This section determines, by HSE06 calculations in the unnamed code, the thickness of a film with (11-20) faces that brings the electron affinity of KBrO3 (R3m) to 1.731 eV with a tolerance of 0.004 eV. Note on method: the structures were relaxed with PBE ahead of, and independently of, the calculations reported here. It should be borne in mind that the workflow permits runs at 9.1, 12.1, 15.1 and 18.1 Å alone.

The search begins at 15.1 Å, where the value is 1.723 eV.

Since the result falls short of the target and one run alone cannot indicate the direction, a second run at 9.1 Å is made. This gives 1.644 eV.

That moved away from the target, so the search turns round to 18.1 Å, giving 1.733 eV.

This falls within tolerance, so the search is complete after three runs.